The question is which biaxial strain in the (0001) plane gives GaInSeS (P-6m2) a band gap of 0.99 eV, to within 0.04 eV, and it is answered by PBE+D3(BJ) calculations in VASP 6.6.1. Here the available settings are -2, -1, 0, +1 and +2 %, and results exist for no others.

A first calculation at +2 % yields 0.25 eV. We started at one end of the available settings, and the value there is too low. Only the settings on the opposite side can help, so the next run uses +1 % and yields 0.43 eV. Drawing a straight line through the last two results, we expect the target near -2.1 %. We therefore run at -2 %, the closest available setting, and obtain 0.98 eV. With this result inside the tolerance, the search is finished.